# Screening crystals that contain bismuth for a wanted value of the Debye temperature

This experiment searches 10 crystals that contain bismuth for a Debye temperature of 346.3 K, allowing 10.0 K either way. Each candidate is calculated separately with r2SCAN, using VASP 6.6.1. For each candidate, the table lists the volume per atom obtained in earlier calculations.

| candidate | structure | volume per atom (Å³) |
|---|---|---|
| AlGaBiAs | I2_12_12_1 | 27.02 |
| BaMg2Bi2 | P-3m1 | 34.17 |
| BiO2 | C2/c | 14.30 |
| KHf2BiO6 | P4/mmm | 13.65 |
| Li6BiAs | P4/mmm | 16.60 |
| Al2GaBiAs2 | P3m1 | 25.72 |
| B4BiP3 | Amm2 | 13.63 |
| InNiBi | half-Heusler | 21.69 |
| Ba2BiAsO6 | Fm-3m | 14.49 |
| Nb6BiSb | Pm-3 | 18.77 |

In earlier results for crystals that contain bismuth, those with a larger volume per atom mostly had a lower Debye temperature. This trend is used to decide which candidate to try next.

The first candidate is KHf2BiO6, with a Debye temperature of 459.6 K.

The result lies above the target, which points to a larger volume per atom. The next candidate is InNiBi, with 21.69 Å³, and it gives 206.1 K.

Joining the last two results by a straight line gives a volume per atom of roughly 17.24 Å³ for the target. The nearest candidate left is Li6BiAs (16.60 Å³), and it gives 340.9 K.

With this the search is complete. This crystal meets the target of 346.3 K within the tolerance.